The problem is to find the strain along [11-20] under uniaxial stress at which the volume per atom of MoS2 (P6_3/mmc) reaches 16.971 Å³, within 0.010 Å³. Calculations with SevenNet-0+D3(BJ) in SevenNet are used to answer it. Only the settings -1.5, -0.75, 0, +0.75 and +1.5 % may be used for runs. Intermediate values are not accessible.

At +0.75 %, the initial run gives 17.064 Å³. Because stretching a crystal usually gives it more volume, a result that is too high tells us on which side of the current setting to look. The next run uses -0.75 % and yields 16.968 Å³.

This lies within the tolerance of the target, and the search ends here after two runs. For reference, interpolation between the runs gives about -0.703 % as the setting for exactly 16.971 Å³.